The aim here is a lattice parameter b of 3.5252 Å for TiPt3Si4 (Pm), to within 0.0030 Å, by adjusting the pressure. Each trial is a calculation with PBE in CP2K. Only the following settings can be computed: 0, 1.5, 3, 4.5 and 6 GPa.

A first calculation at 0 GPa yields 3.5816 Å. With the current result too high, physics offers a clear hint: pressure usually shortens the lattice parameters. Following that hint, the search moves to 1.5 GPa, which gives 3.5666 Å. The last two points, joined by a straight line, suggest about 5.6 GPa. So the next run is at 6 GPa, the nearest setting, with a result of 3.5253 Å. With this, the target of 3.5252 Å is met within the tolerance, and no further runs are needed.

For reference, all the runs mentioned so far are collected here in the order they were made.

```
pressure (GPa)	b (Å)
0	3.5816
1.5	3.5666
6	3.5253
```